For NbFeCoSi (F-43m), I searched for the strain along [110] under uniaxial stress that gives a transverse strain of 1.0 % within 0.2 %, using calculations with CHGNet 0.3.0 in the chgnet package. My calculations are limited to the settings -3, -1.5, +1.5 and +3 %.

The first calculation was at −3 %, and the result was 2.0 %. Because a crystal that is stretched in one direction usually shrinks across it, and my value was too high, I tried +1.5 % next and obtained −0.7 %. Using the last two runs for a linear estimate, I expected the target at roughly −1.3 %. At −1.5 %, the closest setting I had, the result was 0.9 %. Because this result is within the tolerance of the target, I did not need any further runs.